**Minimum direct gap of crystals that contain zirconium: search for a target value**

Which of 12 crystals that contain zirconium has a minimum direct gap of 3.589 eV, within 0.070 eV? The minimum direct gap is calculated with PBEsol in VASP, one candidate at a time. All calculations use crystal structures relaxed previously with r2SCAN. Known values of the mean atomic mass for all candidates are given below.

| candidate | structure | mean atomic mass (u) |
|---|---|---|
| SrZrO3 | P4mm | 45.4 |
| ZrIn2PbO6 | R32 | 62.4 |
| KLaZr2O6 | Pmm2 | 45.6 |
| Ba3Zr2O7 | I4/mmm | 58.9 |
| BaZrO3 | I4/mcm | 55.3 |
| ZrHf2TiO8 | R3m | 52.0 |
| ZrCoBi | half-Heusler | 119.7 |
| BaZrO3 | cubic perovskite | 55.3 |
| ZrSi2GeO8 | P3 | 29.0 |
| BaSrZr2O6 | Pmm2 | 50.3 |
| Ba3Zr2S7 | I4/mmm | 68.2 |
| Zr3HfO8 | I4/mmm | 48.3 |

For crystals that contain zirconium, earlier results link the mean atomic mass to the minimum direct gap: where the mean atomic mass is higher, the minimum direct gap is mostly smaller. The choice of candidates follows this.

1. Zr3HfO8 comes first and gives a minimum direct gap of 3.342 eV.
2. The target lies above this value, so SrZrO3, at a lower mean atomic mass of 45.4 u, is calculated next: 3.584 eV.

This crystal satisfies the target, and no further candidates are needed.